# MnSb (NiAs type): biaxial strain in the (0001) plane required for a target volume per atom

For MnSb (NiAs type), the biaxial strain in the (0001) plane giving a volume per atom of 20.596 Å³ within 0.060 Å³ is located with PBE calculations in VASP. The accessible settings are limited to -2, -1, 0, +1 and +2 %.

The first run, at -1 %, gives 20.027 Å³.

The current value is too low, and stretching a crystal usually gives it more volume. Accordingly, +1 % is tried next and yields 20.602 Å³. The target of 20.596 Å³ is thus met within tolerance, after two runs.